### A crystal with the wanted mean nearest-neighbour distance, picked from crystals of three elements

Task: among 14 crystals of three elements, find one with a mean nearest-neighbour distance of 2.8677 Å to within 0.0200 Å. Candidates are calculated one after another with PBE+D3(BJ) in GPAW 26.7.0.

The mean atomic mass of each candidate is already known:

```
candidate  structure  mean atomic mass (u)
Hf2Se3S           Cm                   104
MgHgI4         P-4m2                   122
HfTeSe           R3m                   128
AuBiF4          Cmmm                    80
Pt3Se4S2          R3                   107
TaNF            P3m1                    71
CdSbS3          C2/m                    66
Mo4Te7Se          Pm                   113
VAsSe4         P-6m2                    74
WMoS4          P-6m2                    68
GeSn3Se8       P-3m1                    88
AsTe3H           R-3                    92
ZrSnS4          P2/m                    56
TaSnTe4         P3m1                   135
```

Earlier work on crystals of three elements suggests a rule of thumb: where the mean atomic mass is higher, the mean nearest-neighbour distance is mostly larger too. We follow it here.

Starting with TaNF: 2.0910 Å.

That falls short. Trying a higher mean atomic mass with TaSnTe4 (135 u) gives 2.8658 Å.

So this crystal is the one the search was after. Done after two runs.